Which of the crystals of space group Pmm2 that contain phosphorus has the wanted density

Which of 12 crystals of space group Pmm2 that contain phosphorus has a density of 2.7 g/cm³, within 0.2 g/cm³? We calculate the density for one candidate at a time, using PET-MAD-S 1.6 in UPET. The table below gives the known mean atomic mass of every candidate.

```
candidate	mean atomic mass (u)
AlAsPN	36.72
InBSbP	69.59
GaIn5AsP5	72.80
Al3AsP2	36.30
Ba2Li2AsP	65.74
AlGaAsP	50.65
AlAuPt10AsP	162.90
Al2B4AsP5	27.25
Co2Ni2As3P	61.37
InBAsP	57.88
Al3InP3N	37.84
AlGaInAsP2	58.07
```

For crystals of space group Pmm2 that contain phosphorus, earlier results show that the mean atomic mass and the density mostly rise together. So a higher mean atomic mass points to a higher density. I chose candidates with this in mind. For AlAuPt10AsP, the first candidate, we get 17.3 g/cm³. The value is too high, so the next crystal needs a lower mean atomic mass. We try Al3AsP2 (36.30 u) and get 2.8 g/cm³. This is within the tolerance of the target. So this is the crystal we were looking for.